The aim is the share of As replaced by P that brings the volume per atom of TaAs (I4_1md) to 15.8 Å³ within 0.1 Å³. The calculations use PBEsol in GPAW. Calculations are available only at 0, 25, 50, 75 and 100 %.

We begin at 50 %, which gives 16.3 Å³. The result lies above the target. To establish the direction, a second run at 0 % is needed, and it gives 17.1 Å³. A straight line through the last two runs reaches the target at about 81 %. The nearest available setting, 75 %, gives 15.9 Å³. This result lies within the tolerance, which ends the search after three runs.

In order of execution, the runs are as follows.

\begin{tabular}{lr}
\hline
share replaced (\%) & volume per atom (Å³) \\
\hline
50 & 16.3 \\
0 & 17.1 \\
75 & 15.9 \\
\hline
\end{tabular}